# Finding the pressure at which CoAgPtRu (Pmmm) reaches a target net spin moment per atom

We sought the pressure at which the net spin moment per atom of CoAgPtRu (Pmmm) reaches 0.60 μB, within 0.01 μB, using LDA (VWN) calculations in FLEUR MaX-R8.1. Prior to these calculations, all structures were relaxed with PBEsol. Within this study, runs can be made at 0, 1.5, 3 and 4.5 GPa and at no other setting.

A first calculation at 3 GPa results in 0.63 μB. The value exceeds the target, and with a single run the direction is unknown. At 1.5 GPa, a second calculation gives 0.66 μB. At 4.5 GPa, the setting closest to the linear estimate of 4.5 GPa, the result is 0.60 μB. No further settings were tried, as this value falls within the tolerance. The search thus required three runs.